Calculations with PET-OMat-S in UPET show at which biaxial strain in the (001) plane the mean nearest-neighbour distance of HfTiFe2H2 (Amm2) comes to 1.885 Å, within 0.002 Å. The calculations can be done at -1.6, -0.8, 0, +0.8 and +1.6 % only.

The first run, at -1.6 %, gives 1.871 Å. The current result is too low. Because stretching a crystal usually moves its atoms apart, the search turned to -0.8 %, which gave 1.879 Å. Drawing a straight line through the last two results gives about -0.20 %. The run at 0 %, the nearest setting, yields 1.886 Å. This is close enough to the target of 1.885 Å. The search stops here.